Which biaxial strain in the (001) plane gives MnAl6 (Cmcm) the wanted volume per atom

For MnAl6 (Cmcm), the biaxial strain in the (001) plane giving a volume per atom of 15.55 Å³ within 0.02 Å³ is sought by calculation (PBE, GPAW). Available settings for the runs: 0, +0.75, +1.5 and +2.25 %. No other values can be run.

Starting at +1.5 %, the result is 15.69 Å³. So far the value is too high. The next run uses 0 %, chosen because stretching a crystal usually gives it more volume. It gives 15.39 Å³. Straight-line estimate: +0.80 %. Next run at the nearest available setting, +0.75 %. Result 15.54 Å³. The target was 15.55 Å³, and this result is within tolerance. Done.